**Choice of share of Sb replaced by As for a target volume per atom in Li3Sb (I4/mmm)**

Task: find the share of Sb replaced by As that brings the volume per atom of Li3Sb (I4/mmm) to 16.62 Å³ (tolerance 0.20 Å³). Method: MACE-MPA-0, program: MACE 0.3.16. Runs can be carried out at 0, 33.3, 66.7 and 100 % and at no other setting.

The first run, at 0 %, gives 17.64 Å³.

The first run lies at a limit of the range, and its result is too high. Only one direction is left. The run at 33.3 % gives 16.60 Å³.

The tolerance is met, so no further run is needed.